## Looking among crystals of three elements for one with a given effective electron mass

Here the task is to pick, out of 9 crystals of three elements, one whose effective electron mass is 0.231 mₑ, within 0.010 mₑ. Each candidate is run separately with PBEsol in SIESTA.

For each candidate, the band gap is available from earlier calculations:

```
candidate  structure  band gap (eV)
Ga2HgS4         Ama2          0.663
NaRhO2          R-3m          1.168
ZnHgS2        P6_3mc          0.557
HfGeO4      I4_1/amd          3.818
ZnHg2Te3          C2          0.302
ZrSnO3          P4mm          1.301
TlPO3        P-42_1c          3.330
Mg5Se2S3         R3m          2.633
Pt4TeS7          R3m          0.844
```

The choice is guided by a trend seen in earlier results for crystals of three elements: a larger band gap mostly goes with a larger effective electron mass. A first run on HfGeO4 yields 0.437 mₑ. With the last result too high, Mg5Se2S3 follows (band gap 2.633 eV, which is smaller), and it gives 0.227 mₑ. This crystal matches 0.231 mₑ within tolerance, which ends the search.